### Search among crystals of space group P6/mmm for a given volume per atom

Using PBEsol in the unnamed plane-wave code, candidates from 14 crystals of space group P6/mmm are calculated one after another until one has a volume per atom of 20.0 Å³, within 0.6 Å³. Already available for all candidates is the mean atomic mass:

| candidate | mean atomic mass (u) |
|---|---|
| ScZn3C2 | 44.2 |
| HfNbB4 | 52.4 |
| YH2F | 27.5 |
| GdFe5 | 72.7 |
| SrGa2Au3 | 136.3 |
| Ni3CuSn2 | 79.5 |
| TiGa2 | 62.4 |
| KAu2 | 144.3 |
| In2Ni3Sn | 87.4 |
| CaPt6B2 | 136.9 |
| NbCo6Ge6 | 67.9 |
| BaSn5 | 121.8 |
| MgCo6Ge6 | 62.6 |
| NbIr6Ge6 | 129.4 |

Earlier results for crystals of space group P6/mmm show that those with a higher mean atomic mass mostly have a larger volume per atom. This guides the choice here. NbIr6Ge6 is run first and yields 15.4 Å³. That is too low, so a crystal with a higher mean atomic mass is next: KAu2, at 144.3 u. It gives 27.4 Å³. The last two results, on a straight line, call for a mean atomic mass near 135.1 u. SrGa2Au3 comes closest with 136.3 u and gives 20.2 Å³. With this result the search is complete: this crystal meets 20.0 Å³.